The task is to find a crystal with a density of 12.063 g/cm³, within 0.300 g/cm³. There are 14 crystals that contain nitrogen to choose from. We calculate them one by one with PBEsol in VASP. The table gives the known mean atomic mass of each candidate.

```
candidate     structure  mean atomic mass (u)
HfTi4N5            R-3m                  44.0
NaNO2              Imm2                  17.2
Zr3Si6Ge3N16         P1                  31.6
VW3MoC4N             Cm                  76.0
TiNbCN           P4/mmm                  41.7
ScAl2GaN4            Pm                  28.1
ZrRuN2            P-6m2                  55.1
Ti2NbCN2         I4/mmm                  38.1
Zr4HfVN6             Pm                  56.5
HfSi2N4             R3m                  41.5
In6Sb2As2PN          Cm                  93.9
LiNbN2             R-3m                  32.0
Al2GaBN4             Cm                  23.8
Hf4TiNbN6          P3m1                  78.2
```

Earlier results hold a useful hint for crystals that contain nitrogen. Those with a higher mean atomic mass tend to have a higher density. So the mean atomic mass guides the search.

We start with LiNbN2. The result is 5.209 g/cm³. This is too low. So we pick a crystal with a higher mean atomic mass: Hf4TiNbN6, with 78.2 u. It gives 11.946 g/cm³. This is the crystal we want. It took two runs to find it.